## Finding the biaxial strain in the (0001) plane that gives MgPb2SeS2 (P-3m1) the wanted mean nearest-neighbour distance

The question is at which biaxial strain in the (0001) plane the mean nearest-neighbour distance of MgPb2SeS2 (P-3m1) reaches 2.8797 Å, within 0.0020 Å. I answer it with r2SCAN+rVV10 calculations in VASP 6.6.1. I can run the calculation at 0, +1, +2 and +3 % and at no other setting.

The first run, at 0 %, gives 2.8451 Å.
The value so far is too low. Since stretching a crystal usually moves its atoms apart, I moved to +2 %, which gave 2.8674 Å.
The straight line through the last two results meets the target at about +3.1 %. At +3 %, the closest setting, the result is 2.8787 Å.
That is within tolerance, so I stopped there.